Which of 14 crystals that contain nitrogen has an effective electron mass of 0.22 mₑ, within 0.02 mₑ? Effective electron mass is calculated one candidate at a time with PBEsol in the unnamed plane-wave code. The table gives the band gap of each candidate, taken from earlier calculations.

| candidate | band gap (eV) |
|---|---|
| AlGaIn3N5 (Cm) | 0.403 |
| Sc3InN4 (Cmmm) | 0.704 |
| Ge5SnN8 (Pm) | 1.533 |
| Y2ScGaN4 (Cm) | 0.688 |
| Sc4AlBN6 (P3m1) | 2.030 |
| SiGe5N8 (Cc) | 2.688 |
| Cu2SeC2SN2 (Pm) | 1.968 |
| CuCNO (P6_3mc) | 1.351 |
| Sc2AlIn3N6 (Cm) | 1.237 |
| Si3N4 (Fd-3m) | 3.289 |
| ZrCdN2 (P3m1) | 1.338 |
| Ca3Mg3N4 (C2) | 0.750 |
| Sc4AlGaN6 (C2/m) | 0.627 |
| MgZnSi2N4 (Pc) | 3.486 |

In earlier results for crystals that contain nitrogen, the effective electron mass is mostly larger when the band gap is larger. This is used to pick candidates. First candidate: SiGe5N8, effective electron mass 0.30 mₑ. This is too high, so a crystal with a smaller band gap is taken next: Sc4AlBN6, whose band gap is 2.030 eV. It gives 0.38 mₑ. With Sc4AlBN6 the result moved away from the target. So band gap is not all that counts, and the search continues. To bring the result down, Ge5SnN8 was tried, having a smaller band gap of 1.533 eV. It gives 0.22 mₑ. It is within tolerance, so this is the crystal sought.